# Search over pressure for a given band gap of CsPbI3 (cubic perovskite)

The aim is to find the pressure at which the band gap of CsPbI3 (cubic perovskite) reaches 1.610 eV, to within 0.030 eV. This is answered with G0W0@PBE calculations in VASP 6.6.1. Note on method: the structures were relaxed with PBE ahead of, and independently of, the calculations reported here. Only the settings 0, 2, 3 and 4 GPa are available for these runs.

The first run, at 4 GPa, gives 1.545 eV. Next is 3 GPa, which gives 1.701 eV. It was chosen because the first run, at an extreme of the range, gave a value below the target, so only one side of the range was left to search. None of the available settings gives a result within tolerance. The nearest is 4 GPa, at 1.545 eV. The target, 1.610 eV, lies between the results for the neighbouring settings 3 GPa and 4 GPa, and a straight line between these reaches it at about 3.6 GPa.